Which of 11 crystals that contain silver comes to an effective hole mass of 2.18 mₑ, within 0.08 mₑ, is found by calculating the candidates one after another with PBEsol in SIESTA 5.4.2. The crystal structures used here had been relaxed beforehand with a different method, HSE06. For each of the candidates, the band gap is known from previous calculations:

| candidate | band gap (eV) |
|---|---|
| Zn2AlAgSe4 (I-42m) | 1.121 |
| VAg3Te4 (P-43m) | 0.333 |
| ZnAg2SiTe4 (I-4) | 0.717 |
| GaAg2BS4 (I-4) | 1.704 |
| Ag2WO4 (spinel) | 1.586 |
| Zn2GaAgSe4 (I-42m) | 0.740 |
| Zn4AlGaAg2Se8 (Amm2) | 0.907 |
| MgAg2SiTe4 (I-4) | 0.970 |
| Ag4WMoO8 (F-43m) | 1.744 |
| ScAgSeS (R3m) | 1.079 |
| InAg2BS4 (I-4) | 1.147 |

Earlier results for crystals that contain silver show that those with a larger band gap mostly have a larger effective hole mass as well. This trend guides the choice among the candidates. The calculation for Zn2AlAgSe4, the first candidate, gives 0.30 mₑ. Since the value falls short, the search moves to Ag4WMoO8, whose band gap of 1.744 eV is larger. It gives 2.21 mₑ. The value now falls within the accepted range around the target, so this is the crystal the search was after.